Biaxial strain in the (001) plane required for a chosen volume per atom in TaW3Mo3 (Cm)

At what biaxial strain in the (001) plane does the volume per atom of TaW3Mo3 (Cm) reach 16.17 Å³, within 0.01 Å³? We answer this with EAM calculations in LAMMPS 22 Jul 2025. Calculations can only be run at the following settings: -0.5, 0, +0.5 and +1 %.

Starting at 0 %, we obtain 16.08 Å³. At this stage the value is too low. Given that stretching a crystal usually gives it more volume, the next setting is +1 %, at 16.27 Å³. The last two points, joined by a straight line, meet the target at about +0.47 %. We used +0.5 %, the nearest setting, which gives 16.17 Å³. This is close enough to 16.17 Å³, and the search ends after three runs.

The table below summarises each run in turn, in the order carried out.

| strain (%) | volume per atom (Å³) |
|---|---|
| 0 | 16.08 |
| 1 | 16.27 |
| 0.5 | 16.17 |